Matching a wanted elastic constant C13 across crystals that contain silicon

Which of 11 crystals that contain silicon has an elastic constant C13 of 62.5 GPa, within 2.0 GPa? We calculate the elastic constant C13 for one candidate at a time, with PBEsol in VASP. We already know the volume per atom of every candidate from earlier calculations. Here they are.

| candidate | structure | volume per atom (Å³) |
|---|---|---|
| ZnSiO3 | R32 | 8.9 |
| Na2Zn2SiSe | P4mm | 20.4 |
| SiSn | NiAs type | 21.9 |
| ZrTiSi | P-62m | 17.2 |
| Cu2HgSiSe4 | I-42m | 22.1 |
| TiNiSi4 | R-3m | 14.4 |
| ZnAg2SiS4 | I-4 | 20.2 |
| Si3GeC4 | P3m1 | 10.7 |
| HfNiSi4 | R-3m | 15.2 |
| Si2GeC | I-42d | 14.8 |
| CuSiO3 | R3c | 8.4 |

We draw on earlier results for crystals that contain silicon. In these, a larger volume per atom mostly means a lower elastic constant C13. That steers the choice.

1. Candidate one is ZnSiO3. The calculation gives 119.2 GPa.
2. Too high. ZrTiSi has a larger volume per atom, 17.2 Å³. Its result is 108.6 GPa.
3. We need a lower value, so we move to a larger volume per atom. SiSn has 21.9 Å³ and gives 61.8 GPa.

This is the crystal we are looking for, so the search ends.